### A crystal with a prescribed mean nearest-neighbour distance from among crystals of space group Pc

Among 15 crystals of space group Pc, I looked for one with a mean nearest-neighbour distance of 2.094 Å within 0.030 Å, calculating the mean nearest-neighbour distance with PET-OMat-S in UPET for one candidate at a time. The mean atomic mass of each candidate is already known and is listed in the table below.

```
candidate   mean atomic mass (u)
Fe3CoB4                       34
ZrHfO4                        56
Zn2GeSnN4                     47
CoNi2PdPt                     96
CsRbBr8                       86
ZrHfS4                        66
Na2AlGaTe4                    82
HfWO4                         71
ScIn3N4                       56
La2ZnPd2Sn                   112
GaIn2SbAsP                    88
Nb4Bi2SbAs                   123
ZnCd2WN4                      66
ZrVO4                         34
ZrHfSe4                       98
```

For crystals of space group Pc, previous results indicate that the mean nearest-neighbour distance is mostly larger when the mean atomic mass is higher. This guided my selection.

The first candidate was CsRbBr8, for which I obtained a mean nearest-neighbour distance of 2.759 Å. With the result too high, I selected ZrVO4, which has a lower mean atomic mass of 34 u. It yielded 1.937 Å. Drawing a straight line through the two most recent points, I expect the target at a mean atomic mass of roughly 44 u. I therefore calculated Zn2GeSnN4, whose mean atomic mass of 47 u is the closest left, and obtained 1.969 Å. That is too low. Moving to a higher mean atomic mass, I calculated ZrHfO4, whose mean atomic mass is 56 u, and found 2.075 Å. The crystal thus meets the criterion, and the search was complete after four runs.